We search among 9 crystals of four elements for a crystal with an effective electron mass of 0.99 mₑ, within 0.03 mₑ. We calculate the effective electron mass for one candidate at a time with PBEsol in SIESTA 5.4.2. A preceding relaxation with PBE provides the crystal structures used here.

Earlier calculations give the following values of band gap for the candidates.

```
candidate          band gap (eV)
Y3Al3In2N8 (Pm)            0.918
Al3In2B3N8 (Pm)            0.924
Zr2Pt2SiGe (R3m)           1.250
KZr2BiO6 (Amm2)            3.200
LaYAl2O6 (P-3m1)           3.270
ZnBeCd2Se4 (Pm)            0.924
CaAl4PbTe8 (P422)          1.355
Sr2HfSnO6 (I4/m)           3.718
MgZn4CdO6 (P3m1)           0.348
```

The choice follows a trend from earlier results: among crystals of four elements, a larger band gap mostly comes with a larger effective electron mass. The search begins with Al3In2B3N8, which yields 0.37 mₑ. A larger band gap should raise the result, so we calculate KZr2BiO6, with 3.200 eV, and find 1.01 mₑ. KZr2BiO6 meets the target with 1.01 mₑ, after two runs.